The task here is to find the strain along [100] under uniaxial stress at which Bi3SbTe6 (Pm) has a transverse strain of -0.4 %, allowing 0.1 % either way. The calculations use rev-vdW-DF2 in VASP. The settings at which I am able to carry out runs are -2.4, -1.2, +1.2 and +2.4 %.

My first run is at -2.4 %. The result is 0.8 %. My result is too high at this point. Since a crystal that is stretched in one direction usually shrinks across it, the next setting should be +1.2 %. It gives -0.4 %. With -0.4 % at +1.2 %, the target of -0.4 % is met after two runs.